At which pressure does the minimum direct gap of Al3GaSb4 (P-43m) reach 0.48 eV, within 0.01 eV? Calculations with PBE+SOC in GPAW 26.7.0 answer this. Before these calculations, the structures had been relaxed with another method, PBE. Calculations are available only at the following settings: 0, 1.5, 3 and 6 GPa.

We start at 0 GPa and obtain 0.40 eV. Since the first run already sat at one end of the range of settings and its value was too low, the remaining candidates all lie on one side of it. Of these, 1.5 GPa comes next, and it gives 0.48 eV. With this, the target of 0.48 eV is met within the tolerance, and the search is complete.